This section determines the biaxial strain in the (0001) plane at which the density of Al2O3 (R-3c) reaches 3.774 g/cm³, within 0.010 g/cm³. The answer is obtained from PBE calculations in Quantum ESPRESSO. The available runs are restricted to the settings -2, -1, 0, +1 and +2 %.

At -1 %, the first run yields 3.948 g/cm³. The last value was too high. Because stretching a crystal usually lowers its density, the search continued at +1 %, where the value is 3.829 g/cm³.

A straight line through the last two runs reaches the target at about +1.9 %. The nearest available setting is +2 %, which gives 3.771 g/cm³. The result agrees with the target of 3.774 g/cm³ within the tolerance, so no further run is needed.